# Locating the biaxial strain in its plane at which InTe (single layer) reaches a set minimum direct gap

At which biaxial strain in its plane does the minimum direct gap of InTe (single layer) reach 1.144 eV, within 0.020 eV? We answer this with LDA calculations in FLEUR MaX-R8.1. All crystals entered the calculations in structures previously relaxed with PBE. Runs are possible only at -1, 0, +1 and +2 %, so the answer is limited to these settings.

The search begins at 0 %, which gives 1.303 eV.

This is too high, and one run does not show which way to go. A second run at -1 % gives 1.478 eV.

The straight line through the last two results meets the target at roughly +0.9 %. Running at the nearest setting, +1 %, gives 1.139 eV.

This is within the tolerance, so the search stops here.